This search targets a density of 6.91 g/cm³, within 0.01 g/cm³, for Ba2AgSbO6 (I4/m), varying the strain along [001] under uniaxial stress. All runs use HSE06 in the unnamed code. Calculations are available only at the following settings: -2.4, -1.2, 0, +1.2 and +2.4 %.

Starting at 0 %, the calculation returns 6.87 g/cm³. It is known that stretching a crystal usually lowers its density. As the value was too low, the search moved to -2.4 %, and the result was 6.95 g/cm³.

The linear estimate from the last two runs is about -1.2 %. The run is made at -1.2 %, the nearest available setting, and gives 6.91 g/cm³. This lies within the tolerance of the target value, and the search ends here.

The following table summarizes every run described in the text, in the sequence in which it was performed.

| strain (%) | density (g/cm³) |
|---|---|
| 0 | 6.87 |
| -2.4 | 6.95 |
| -1.2 | 6.91 |